**Screening crystals that contain yttrium by elastic constant C11**

We look for an elastic constant C11 of 82.4 GPa, to within 9.0 GPa, among 8 crystals that contain yttrium, calculating the candidates one by one with PET-OMat-S in UPET.

From earlier calculations, the formation energy of each candidate is already known, and the table below lists these values.

```
candidate           formation energy (eV/atom)
YGaN2 (P4/mmm)                           −0.70
TbYGa4 (P6/mmm)                          −0.65
Y2ZnPdSn4 (P4/mmm)                       −0.55
YPt2 (cubic Laves)                       −1.11
LaYAu2Bi4 (P4mm)                         −0.57
YSc2N3 (I4/mmm)                          −1.85
Y2MgTiS6 (P-6m2)                         −1.56
Y2Ni2SiTe (R3m)                          −0.80
```

Within crystals that contain yttrium, earlier results show the formation energies and elastic constants C11 mostly moving in opposite directions, with a higher formation energy usually meaning a lower elastic constant C11. This is what guides our choice.

Starting with Y2Ni2SiTe, we get 146.1 GPa. The result is above the target, so we pick a crystal with a higher formation energy. Y2ZnPdSn4, at −0.55 eV/atom, gives 83.4 GPa. With this result inside the tolerance, the search has found its crystal after two runs.